Biaxial strain in the (0001) plane as a handle on the volume per atom of Zn3Ga2O6 (R3m)

So, for Zn3Ga2O6 (R3m), we're looking for the biaxial strain in the (0001) plane where the volume per atom comes out at 11.75 Å³, within 0.02 Å³. Each run is a PBE calculation in VASP 6.6.1. Our options for the calculation are -1, 0, +1 and +2 %. Any answer has to be one of these.

At 0 %, the first calculation comes out at 11.60 Å³.

So far the result is too low. We know that stretching a crystal usually gives it more volume. That points us to +2 %, which comes out at 11.88 Å³.

If the change were linear, the target would be at about +1.1 %. Nearest to that is +1 %, and the run there gives 11.74 Å³.

That is within the tolerance, so we stop.